Aim of this series: pick out, from 12 crystals that contain aluminium, a crystal with a formation energy of -0.401 eV/atom within 0.100 eV/atom, calculating one candidate at a time with PBE in Quantum ESPRESSO.

The table gives the known mean atomic mass of every candidate.

| candidate | mean atomic mass (u) |
|---|---|
| AlGa3InSb5 (Imm2) | 95.98 |
| Al2SnPbO6 (P-3m1) | 47.59 |
| AlGa4As5 (Cm) | 68.05 |
| Y2AlSi2 (Immm) | 52.19 |
| La2LuAlO6 (R-3) | 57.58 |
| MgAl4CdO8 (F-43m) | 26.62 |
| AlCuSiSe4 (I-4) | 62.07 |
| AlIn5As6 (Immm) | 87.55 |
| AlIn3Sb2P2 (Amm2) | 84.61 |
| Al6Sb4AsN (P3m1) | 61.49 |
| AlGaSbN (Pc) | 58.12 |
| AlIn3As2N2 (P3m1) | 68.66 |

Among crystals that contain aluminium, a higher mean atomic mass had mostly gone with a higher formation energy in earlier results. The search was steered by this. The first crystal calculated was AlCuSiSe4, with a result of -0.532 eV/atom. Below target, so the search went to AlGa4As5, whose mean atomic mass of 68.05 u is higher. Result: -0.375 eV/atom. The value fell within the tolerance, so the search ended with this crystal.